At which strain along [100] under uniaxial stress does the density of VPt (Pmma) reach 14.576 g/cm³, within 0.010 g/cm³? Calculations with PBEsol in GPAW 26.7.0 answer the question. Calculations are available only at 0, +1.2, +2.4 and +3.6 %.

The calculation at 0 %, the first in the series, gives 14.756 g/cm³. So far the value is too high. It is known that stretching a crystal usually lowers its density, and this points to +2.4 % as the next setting. The calculation there gives 14.573 g/cm³. The result is within the tolerance, and with that the search is complete after two runs. To hit exactly 14.576 g/cm³, interpolation between the runs suggests a setting of about +2.36 %.